### Search for the shear strain between [001] and [110] at which CdTe (zinc blende) reaches a target mean nearest-neighbour distance

The target is a mean nearest-neighbour distance of 2.8584 Å for CdTe (zinc blende), with an accepted deviation of 0.0010 Å. The required shear strain between [001] and [110] is found from a series of PET-OMat-S calculations in UPET 0.3.1. Runs are restricted to the settings 0, +1.5, +3 and +4.5 %.

The initial setting is 0 %, for which the calculation gives 2.8696 Å. With the first run made at a limit of the range and its value too high, settings on only one side are left for consideration. +3 % is selected next. The result is 2.8604 Å. The last step went in the right direction but not far enough, so the next run is made further on, at +4.5 %. It gives 2.8556 Å. A setting within the tolerance is not found. The results for the adjacent settings +3 % and +4.5 % lie on either side of the target of 2.8584 Å, each outside the tolerance. Of the two, +3 % is closer, at 2.8604 Å. The target is estimated to be reached at about +3.6 % by a straight line between them.